For W2MoSeS5 (single layer), the strain along a shortest lattice vector under uniaxial stress is varied until the minimum direct gap comes to 2.44 eV within 0.01 eV. Runs use GPAW with GLLB-SC. Crystal structures come from a prior relaxation with PBEsol. Runs are possible only at -1, -0.5, 0, +0.5 and +1 %.

The search starts at 0 % with a result of 2.37 eV. The result lies below the target, and a single run gives no direction. The run at +0.5 % gives 2.34 eV. A straight line through the last two runs reaches the target at about −1.17 %. The nearest available setting, −1 %, gives 2.43 eV. That is close enough to 2.44 eV, and no further runs are made.